Which of the 9 crystals of three elements has a static permittivity of 10.3, within 0.2? To answer this, candidates were calculated one after another with PBE in the unnamed code. The table below gives the band gap of every candidate as known from previous calculations.

| candidate | structure | band gap (eV) |
|---|---|---|
| B3PN2 | Cmc2_1 | 3.064 |
| SnSiO4 | I-4 | 3.200 |
| CaSb2O6 | P-31m | 2.719 |
| Al5AsP4 | R3m | 1.340 |
| CaCd3F8 | Pm-3m | 3.483 |
| CaCdF4 | P4/mmm | 4.085 |
| KMgP | P4/nmm | 1.671 |
| Cs2IBr | R-3m | 3.876 |
| ScInN2 | C2 | 1.714 |

Earlier data for crystals of three elements suggest that the band gap and the static permittivity vary in opposite directions: where the band gap is larger, the static permittivity is mostly lower. The choice of candidates followed this pattern.

For the first candidate, Cs2IBr, the calculation gave 6.1. To raise the value, a candidate with a smaller band gap was selected. CaCd3F8, with 3.483 eV, gave 9.6. Linear estimation from the two most recent results points to a band gap of about 3.404 eV. Among the remaining crystals, SnSiO4, with 3.200 eV, is closest and gave 5.1. The calculation for SnSiO4 moved the result in the wrong direction, showing that other factors besides the band gap play a part. The search went on. With the result below the target, the search moved to CaSb2O6, whose band gap is smaller at 2.719 eV, and obtained 10.2. This crystal thus satisfies the target of 10.3 and concludes the search.